At what pressure does TeSO6 (R-3) reach a band gap of 1.473 eV, to within 0.007 eV? I run PBE calculations in FLEUR to answer that. For the structures, I rely on relaxations done with PBEsol before the present calculations. I can run the calculations at 0, 1.5, 3 and 4.5 GPa and at no other settings.

Starting at 0 GPa, I get a value of 1.423 eV. A value below the target came from the very first run, which used an extreme setting. Only the settings on the opposite side are left, and 3 GPa is tried next, giving 1.522 eV. The linear estimate from the last two runs puts the target at about 1.5 GPa. At 1.5 GPa, the closest setting I can use, the value is 1.472 eV. This lies within the tolerance, so I stop the search.